## Selecting among crystals of space group Imm2 by Debye temperature

The runs below search 14 crystals of space group Imm2 for one with a Debye temperature of 342.93 K, within 20.00 K. Candidates are taken in turn, and each is calculated with PET-OMat-S in UPET. Each candidate's mean atomic mass was already known, and these values are collected below.

\begin{tabular}{lr}
\hline
candidate & mean atomic mass (u) \\
\hline
TaNb2CN2 & 67.80 \\
HfVN2 & 64.36 \\
GaIn4Bi2P3 & 103.99 \\
AlGa2Sb2P & 73.49 \\
Al3Sb2P & 59.24 \\
TiAl2Cu & 41.34 \\
Si4GeSn5 & 77.85 \\
TiNbMo2 & 83.17 \\
AlIn2As2N & 70.08 \\
GaIn2Sb3 & 110.77 \\
Ta2Mo2Si7Ge & 68.59 \\
TaCrP2 & 73.72 \\
Al7As2P3N2 & 32.83 \\
TaNbP2 & 83.95 \\
\hline
\end{tabular}

Among crystals of space group Imm2, earlier results indicate that a higher mean atomic mass mostly goes with a lower Debye temperature, so the search was steered by the mean atomic mass of each candidate.

The search starts with TiAl2Cu, whose Debye temperature comes out at 445.45 K. Being above the target, this calls for a higher mean atomic mass. The next candidate is therefore Al3Sb2P, whose mean atomic mass of 59.24 u leads to 331.70 K. That result matches the target of 342.93 K, so this crystal is the one that was sought.